Which of 14 crystals of space group Imm2 that contain sulfur reaches a minimum direct gap of 0.480 eV, within 0.060 eV? We answer this with PBEsol in Quantum ESPRESSO 7.5, calculating one candidate at a time.

From earlier calculations, the formation energy of every candidate is known:

| candidate | formation energy (eV/atom) |
|---|---|
| MgCd2SeS2 | -0.8431 |
| ZnCd2S3 | -0.6845 |
| Mg7SeS6 | -1.3881 |
| ZnCd2Hg2S5 | -0.4734 |
| ZnCd4Se2S3 | -0.6188 |
| Cd5Te2Se2S | -0.4746 |
| Zn5TeSeS3 | -0.6713 |
| Zn2HgSeS2 | -0.5630 |
| CaZn2SeS2 | -1.0761 |
| Zn2CdS3 | -0.7506 |
| CsTlP2S6 | -0.5331 |
| Zn4CdSe4S | -0.6627 |
| Zn5TeSe2S2 | -0.6420 |
| MgZn2SeS2 | -0.9405 |

Earlier results for crystals of space group Imm2 that contain sulfur show that those with a higher formation energy mostly have a smaller minimum direct gap. This guides the choice among the candidates.

1. We start with ZnCd4Se2S3, whose minimum direct gap comes out as 0.657 eV.
2. Too high, so we choose Zn2HgSeS2, whose formation energy is higher at -0.5630 eV/atom. Its result is 0.512 eV.

After two runs, Zn2HgSeS2 reaches 0.512 eV, within the tolerance.